Density of Ta2Nb2CN3 (P4/mmm) as a function of pressure

Search log for Ta2Nb2CN3 (P4/mmm): which pressure gives a density of 11.80 g/cm³, with a tolerance of 0.01 g/cm³? Each point is an r2SCAN calculation in VASP. Available settings for the runs: 0, 2, 4, 6 and 8 GPa, and no others.

The search starts at 0 GPa, which gives 11.54 g/cm³. Current result is too low, and pressure raises the density. That points to 2 GPa, which comes out at 11.61 g/cm³.

From the last two runs, a linear estimate gives roughly 7.4 GPa. The closest setting that can be run is 8 GPa, and it yields 11.81 g/cm³. This meets the tolerance. Search finished.

Below is the full list of runs, kept in the order in which they were done.

| pressure (GPa) | density (g/cm³) |
|---|---|
| 0 | 11.54 |
| 2 | 11.61 |
| 8 | 11.81 |